I want the biaxial strain in the (001) plane at which MgPb2TeO6 (Fm-3m) has a mean nearest-neighbour distance of 2.1435 Å, to within 0.0005 Å. To find it, I run PET-OMAD-S calculations in UPET. For the calculations, I am limited to -0.75, 0, +0.75 and +1.5 %.

My first calculation is at 0 %, and the result is 2.1530 Å. −0.75 % is the next setting I try, because the value is too high and stretching a crystal usually moves its atoms apart. It yields 2.1436 Å. This satisfies the tolerance, so no further run is needed.